Target band gap across crystals that contain gallium

Which of 14 crystals that contain gallium has a band gap of 1.862 eV, within 0.100 eV? The band gap is calculated with LDA in CP2K 2026.2, one candidate at a time.

The table lists the volume per atom for each candidate, taken from earlier calculations.

| candidate | structure | volume per atom (Å³) |
|---|---|---|
| Ga2SeS | P-3m1 | 22.203 |
| ScAl2GaN4 | P-42m | 11.328 |
| Ga2S3 | I4_1md | 23.080 |
| GaInSbP | P3m1 | 26.279 |
| Y2Al2GaN5 | R3m | 13.138 |
| AlGaO3 | R32 | 8.944 |
| Al5GaAsP5 | Pmm2 | 20.326 |
| GaSe | P-6m2 | 23.689 |
| GaIn4BAs3P3 | Cm | 22.547 |
| GaInTeSe2 | R3m | 23.959 |
| GaIn2P3 | Imm2 | 23.058 |
| AlGa2In3As6 | Cm | 24.845 |
| AlGa2Sb3 | I-4m2 | 27.988 |
| GaCuSe2 | P-4m2 | 21.116 |

Among crystals that contain gallium, earlier results link a larger volume per atom to a smaller band gap in most cases. The search uses this. Candidate one is AlGa2In3As6, at 0.000 eV. Too low, so the search moves to a smaller volume per atom and takes Al5GaAsP5 (20.326 Å³), which yields 1.334 eV. The value falls short of the target, which points to a smaller volume per atom. Y2Al2GaN5, with 13.138 Å³, gives 1.868 eV. This is the crystal the search was looking for.